### Screening crystals that contain gallium for a chosen band gap

We search 16 crystals that contain gallium for a band gap of 2.56 eV, within 0.20 eV, calculating one candidate after another with r2SCAN in GPAW. Before these calculations, the structures had been relaxed with LDA. The mean atomic mass of each candidate is already known and listed here.

| candidate | structure | mean atomic mass (u) |
|---|---|---|
| Ga5InSbN5 | P3m1 | 54.60 |
| Al2Ga3As3P2 | Cm | 54.98 |
| Al2Ga3As5 | Cm | 63.77 |
| Al3Ga5As5P3 | P3m1 | 56.07 |
| GaIn5P6 | Pm | 69.14 |
| Ga3AsP2 | I-4m2 | 57.67 |
| GaCuSe2 | Pmn2_1 | 72.80 |
| GaIn3P4 | P-43m | 67.26 |
| Ga3InAs3P | Pm | 72.47 |
| Al2GaInO6 | R3 | 33.45 |
| GaInAsP | R3m | 72.61 |
| AlGaInN3 | P2_1 | 42.26 |
| GaIn2As3 | I-4m2 | 87.35 |
| GaIn5As3P3 | Pm | 80.13 |
| ScAlGaInO6 | R3 | 35.25 |
| ScGaInN3 | P2_1 | 45.25 |

Earlier results for crystals that contain gallium show that those with a higher mean atomic mass mostly have a smaller band gap. We use this to choose the next candidate.

For Ga3AsP2, the first candidate, the band gap is 1.71 eV. Below the target, so a lower mean atomic mass is next: ScGaInN3 with 45.25 u. Result: 2.69 eV. The search stops with this crystal, since it is the one we were looking for.